## Finding the biaxial strain in the (001) plane that gives Y6ScAlN8 (C2/m) the wanted mean nearest-neighbour distance

The question is at which biaxial strain in the (001) plane the mean nearest-neighbour distance of Y6ScAlN8 (C2/m) reaches 2.348 Å, within 0.001 Å. We answer it with PET-MAD-S 1.6+D3(BJ) calculations in UPET. We can only run the calculation at a fixed set of settings, namely -1, -0.5, 0, +0.5 and +1 %.

Starting at 0 %, the result is 2.343 Å. The value so far is too low. We know that stretching a crystal usually moves its atoms apart, so the next setting should lie on the side that corrects this. That points to +1 %, which gives 2.354 Å. A straight line through the last two results hits the target at roughly +0.45 %. The nearest setting to that is +0.5 %, which gives 2.350 Å. Between 0 % and +0.5 % there is no other setting to try, and the target of 2.348 Å lies between their results. Neither is within the tolerance. The best we have is +0.5 %, with 2.350 Å. A straight-line interpolation suggests the target would sit near +0.36 %.